Finding the biaxial strain in the (001) plane at which AlIn2Sb2P (Cm) reaches a target density

To find the biaxial strain in the (001) plane that brings the density of AlIn2Sb2P (Cm) to 5.092 g/cm³ (tolerance 0.006 g/cm³), we ran a series of PET-OMAD-S calculations in UPET. Only the settings -0.8, 0, +0.8 and +1.6 % are accessible in the present set of runs.

Starting from 0 %, we obtain 5.053 g/cm³. At this stage the result was too low. It is known that stretching a crystal usually lowers its density, so -0.8 % was chosen next, giving 5.094 g/cm³. Since this result is within the tolerance, no further runs were needed. In total, the search took two runs. Exactly 5.092 g/cm³ would follow at approximately -0.761 %, as interpolated between the runs.